We have 11 crystals that contain germanium to choose from. We want one with a minimum direct gap of 2.264 eV, give or take 0.200 eV. Each candidate is calculated in turn with TPSS in VASP 6.6.1. The crystal structures were relaxed beforehand with a different method, r2SCAN. For each candidate we already know the mean atomic mass. The table lists it.

| candidate | structure | mean atomic mass (u) |
|---|---|---|
| Ge3N4 | P6_3/m | 39.1 |
| ZrHfGe2O8 | I-4 | 45.2 |
| GeSn2Te2Se | P3m1 | 107.4 |
| Hf2GeO6 | C222 | 58.4 |
| ZrHfGe2O8 | P2 | 45.2 |
| SiGeO4 | Cmmm | 27.5 |
| Si3Ge5 | Pmm2 | 55.9 |
| La3AgGeS7 | P6_3 | 68.5 |
| Ru2SiGe | P2_1 | 75.7 |
| GeO2 | P3_221 | 34.9 |
| ZnCdGe2P4 | I-4 | 55.9 |

Earlier results give us a rule of thumb for crystals that contain germanium. When the mean atomic mass is higher, the minimum direct gap is mostly smaller. This guides which candidate we try. We begin with ZrHfGe2O8 (P2) and get 3.305 eV. We are above the target. So we look for a higher mean atomic mass. Hf2GeO6, at 58.4 u, gives 4.963 eV. This is further from the target than before, even though Hf2GeO6 was chosen by the rule of thumb. Clearly the mean atomic mass is not the only thing that matters. We keep going. We are above the target. So we look for a higher mean atomic mass. GeSn2Te2Se, at 107.4 u, gives 0.441 eV. That is too low. So next we pick a crystal with a lower mean atomic mass: Ru2SiGe, at 75.7 u. It gives 0.302 eV. The rule of thumb fails for Ru2SiGe. Its result is further from the target. Other things matter besides the mean atomic mass. We go on. We are below the target. So we look for a lower mean atomic mass. La3AgGeS7, at 68.5 u, gives 2.228 eV. So the search ends here, after five runs. This is the crystal we wanted.